The aim here is to find the biaxial strain in the (0001) plane at which ZrSiC2 (P3m1) attains a volume per atom of 13.614 Å³, to within 0.030 Å³. The volume per atom is computed with MACE-MPA-0 in MACE. Calculations are available only at the following settings: -2, -1, 0, +1 and +2 %.

We begin at 0 %, where the calculation yields 13.444 Å³. The current value is too low, and the physics offers a clear guide here: stretching a crystal usually gives it more volume. Following this, the search turns to +1 %, where the value is 13.612 Å³. With the result now inside the tolerance, the search ends. It required two runs in all.